Crystals of space group P2/m that contain nickel: crystal with a given Young's modulus

Task: among 9 crystals of space group P2/m that contain nickel, find one with a Young's modulus of 206.90 GPa (tolerance 4.00 GPa). Method: MACE-MPA-0, in MACE, one candidate per run. The volume per atom of each candidate is known from earlier calculations:

| candidate | volume per atom (Å³) |
|---|---|
| NiAu2Pt | 15.77 |
| TiAl8CoNi4 | 13.85 |
| MnFe3NiPt3 | 13.69 |
| TiNbNi2Si4 | 13.58 |
| Fe3Co2Ni | 11.70 |
| In3Ni4Ag3 | 17.42 |
| MnFe2Co2Ni7 | 11.26 |
| NiMo3 | 14.54 |
| TiNi2MoSi4 | 13.22 |

Earlier results for crystals of space group P2/m that contain nickel show that those with a larger volume per atom mostly have a lower Young's modulus. This guides the choice among the candidates.

1. For NiAu2Pt, the first candidate, the Young's modulus is 117.81 GPa.
2. Since the last result is too low, the next candidate has a smaller volume per atom: TiNi2MoSi4, at 13.22 Å³, giving 158.01 GPa.
3. Too low, so a crystal with a smaller volume per atom is next: Fe3Co2Ni, with volume per atom 11.70 Å³. It gives 206.61 GPa.

This meets the target of 206.90 GPa, so the search ends with this crystal.